Out of 12 crystals that contain vanadium, we look for a crystal whose effective hole mass comes to 3.96 mₑ, allowing 0.10 mₑ. Its effective hole mass is computed candidate by candidate with r2SCAN in VASP 6.6.1. The table below lists, for each candidate, the band gap obtained in earlier calculations.

```
candidate       structure  band gap (eV)
Li7VO6                 R3          2.152
VCu3O4              I-42m          0.436
NbVAg2O6            Fm-3m          0.608
VCu3Se4             P-43m          0.995
VBiSe4               Cmcm          0.298
VGaO4                Cmmm          0.677
VFeBi        half-Heusler          0.638
ScV2GaO8              P-1          2.265
V2Si2O7             Fd-3m          1.506
VCu3SeS3              R3m          1.121
Ta3VO10                P1          2.302
VPb2Se2ClO8          P2_1          1.539
```

The choice of candidates is guided by what earlier results show for crystals that contain vanadium, namely that those with a larger band gap mostly have a larger effective hole mass.

Our first calculation is for VBiSe4, and it returns an effective hole mass of 1.01 mₑ. Being below the target, the result points toward a larger band gap, so we calculate Li7VO6 (2.152 eV) and find 1.11 mₑ. Because the last value is too low, the next candidate should have a larger band gap. Ta3VO10, at 2.302 eV, is chosen and yields 3.91 mₑ. This is within the tolerance around the target of 3.96 mₑ, so the crystal sought has been found.